# Search over biaxial strain in the (001) plane for a wanted density in NbO2 (I4_1/amd)

At which biaxial strain in the (001) plane does the density of NbO2 (I4_1/amd) reach 5.64 g/cm³, within 0.03 g/cm³? Answered by PBEsol calculations in Quantum ESPRESSO. Settings other than -3, -1.5, 0, +1.5 and +3 % cannot be run.

Beginning at +1.5 %: 5.79 g/cm³. Stretching a crystal usually lowers its density. With the value too high, this points to +3 %, which gives 5.65 g/cm³. That meets the target of 5.64 g/cm³ within tolerance after two runs. Search complete.